The task is to find which of 9 crystals of space group C2 has a formation energy of -2.7205 eV/atom, within 0.1000 eV/atom. The formation energy is calculated for one candidate at a time, with PBEsol in VASP 6.6.1.

Each candidate already has a calculated mean nearest-neighbour distance. The values are as follows.

| candidate | mean nearest-neighbour distance (Å) |
|---|---|
| LaLuSi2O7 | 1.75 |
| Cu2Ag4AsPSe8 | 2.39 |
| Ta2NbAl2W3 | 2.59 |
| Zr2HfTiSO7 | 2.03 |
| YSc4Al4GaN10 | 2.09 |
| Al6Sb2As3P | 2.47 |
| ZnCdBi4Se8 | 2.67 |
| Hg6TeSe3S2 | 2.60 |
| YAl2Ga2InN6 | 1.98 |

Among crystals of space group C2, a larger mean nearest-neighbour distance mostly goes with a higher formation energy. Earlier results show this. The choice of candidate follows from it. The search starts with ZnCdBi4Se8. The result is -0.2854 eV/atom. The result is above the target. So a crystal with a smaller mean nearest-neighbour distance comes next: Zr2HfTiSO7, at 2.03 Å. It yields -3.0473 eV/atom. The last two results define a straight line. It reaches the target at a mean nearest-neighbour distance of roughly 2.11 Å. YSc4Al4GaN10, at 2.09 Å, is the nearest remaining crystal. It yields -1.4892 eV/atom. In total, three runs were made. None produced the wanted crystal. Judging by the results and the guiding rule, the mean nearest-neighbour distance sought lies between 2.03 Å and 2.09 Å. No remaining candidate has a mean nearest-neighbour distance in that span. The closest value, -3.0473 eV/atom, belongs to Zr2HfTiSO7.